To find which of 12 crystals that contain silver has a maximum zone-centre phonon frequency without LO shift of 128 cm⁻¹ within 20 cm⁻¹, I calculated the candidates one by one using MACE at the MACE-MPA-0 level.

The following table gives the known mean atomic mass for every candidate.

```
candidate,structure,mean atomic mass (u)
Cu5AgSn2,Pm,83
NdAgO2,I4_1/amd,71
InAg5PO6,P312,60
InAg4,Ccce,109
Zn2AgBiO4,Pmc2_1,64
NiAg11Sn3Sb,Pm,108
CoAgC2,Amm2,48
CuAgAuSn,F-43m,122
AlCo2AgTe4,I-42m,95
ScGaAgPt,F-43m,104
LaZnAgAs2,P3m1,92
AlCu2AgTe4,I-42m,97
```

For crystals that contain silver, earlier results indicate that the maximum zone-centre phonon frequency without LO shift is mostly lower where the mean atomic mass is higher. I chose the candidates accordingly.

I began with Cu5AgSn2, which gave 182 cm⁻¹. The value was too high. LaZnAgAs2 has a higher mean atomic mass (92 u) and gave 177 cm⁻¹. To bring the value down, I chose AlCu2AgTe4, whose mean atomic mass is higher at 97 u. Its result was 281 cm⁻¹. With AlCu2AgTe4, the value moved away from the target instead of toward it, so the mean atomic mass cannot be the only factor. As the result was above the target, the next candidate needed a higher mean atomic mass. InAg4, with 109 u, gave 164 cm⁻¹. With the result too high, a higher mean atomic mass was called for, and CuAgAuSn (122 u) came next, giving 129 cm⁻¹. Its value matches the target of 128 cm⁻¹ within the tolerance, so this is the crystal I was looking for.